Which of 12 crystals that contain gallium has a band gap of 3.3 eV, within 0.1 eV? I calculate the band gap candidate by candidate with revPBE in Quantum ESPRESSO 7.5. The table below lists the mean nearest-neighbour distance of each candidate, taken from earlier calculations.

| candidate | structure | mean nearest-neighbour distance (Å) |
|---|---|---|
| ScGaO3 | R3c | 1.985 |
| LaGaO3 | R-3c | 2.099 |
| AlGaO3 | R32 | 1.923 |
| ScAl2GaN4 | P-42m | 1.960 |
| GaN | wurtzite | 1.976 |
| NbGa2 | P6/mmm | 2.684 |
| GaP | zinc blende | 2.400 |
| GaInAs2 | P-4m2 | 2.573 |
| GaAlP2 | P3m1 | 2.392 |
| AlGa2InP4 | P-42m | 2.424 |
| Ga3SbAsP | P3m1 | 2.484 |
| GaNi | CsCl type | 2.544 |

Among crystals that contain gallium, a larger mean nearest-neighbour distance has mostly gone with a smaller band gap in earlier results. I let this guide my choice.

Run 1: GaAlP2, with a band gap of 1.6 eV. The value is below the target. I move to LaGaO3, whose mean nearest-neighbour distance is smaller (2.099 Å), and obtain 3.3 eV. With this crystal the target is met, and I end the search after two runs.